Setting the mean nearest-neighbour distance of CuH4Cl2O2 (Pmna) through the pressure

At what pressure does CuH4Cl2O2 (Pmna) reach a mean nearest-neighbour distance of 1.3040 Å, to within 0.0020 Å? I run r2SCAN+D3(BJ) calculations in VASP 6.6.1 to answer that. The available runs cover 0, 2.5, 5 and 7.5 GPa, with nothing in between.

The first result, at 0 GPa, is 1.3392 Å. The value so far is too high. Since pressure usually brings the atoms closer together, I move to 5 GPa, which gives 1.3132 Å. From the last two runs, a linear estimate gives about 6.8 GPa. The nearest available setting is 7.5 GPa, and there I get 1.3044 Å. This lies within the tolerance, so I stop the search.

I put all the runs described so far into the following table, in the order I made them.

```
pressure (GPa)  mean nearest-neighbour distance (Å)
0                                            1.3392
5                                            1.3132
7.5                                          1.3044
```